The task was to set the share of Mo replaced by W so that Mo2SiC (P-6m2) had a volume per atom of 12.348 Å³, within 0.005 Å³. Calculations with PBEsol in GPAW answered it. Runs were possible only at 0, 33.3, 50, 83.3 and 100 %.

We started at 100 %. The result was 12.430 Å³. The first run sat at the edge of the available settings, and its value came out too high. That left one side to search. 83.3 % came next and gave 12.405 Å³.

Fitting a straight line to the last two points gave about 45 %. At 50 %, the nearest available setting, the value was 12.358 Å³. Still short of the target, but in the right direction. We continued to 33.3 %, which gave 12.333 Å³. 33.3 % and 50 % were neighbouring settings. The target of 12.348 Å³ lay between their results. Neither result was within the tolerance. The closer one was 50 %, at 12.358 Å³. A straight line between the two results reached the target at about 43 %.

The table shows each run in turn, from the first to the last.

```
share replaced (%)	volume per atom (Å³)
100	12.430
83.3	12.405
50	12.358
33.3	12.333
```